The question is simple: for which pressure does the volume per atom of WMoO6 (P4/mmm) come to 13.33 Å³, within a margin of 0.04 Å³? Calculations with r2SCAN in VASP 6.6.1 supply the answer. The choice is limited, as the calculations can be carried out only at 0, 4, 8 and 16 GPa.

We begin at 0 GPa, which yields 13.73 Å³. At this point the value is too high. It is well established that pressure lowers the volume per atom, so 8 GPa is the sensible next step. It gives 13.31 Å³. The result is within the tolerance, so the search finishes after two runs.